## Finding the biaxial strain in the (0001) plane at which ZrTiN2 (P-6m2) reaches a target volume per atom

To answer at which biaxial strain in the (0001) plane the volume per atom of ZrTiN2 (P-6m2) reaches 10.459 Å³ within 0.020 Å³, runs with PBEsol in VASP are carried out. Within this work, runs are possible at -1.5, -0.75, 0, +0.75 and +1.5 % and at no other settings.

First, 0 % is tried, giving 10.571 Å³.

It is known that stretching a crystal usually gives it more volume. With the present value too high, the next run therefore uses -0.75 %, which yields 10.450 Å³.

This is within the tolerance, so the search ends here.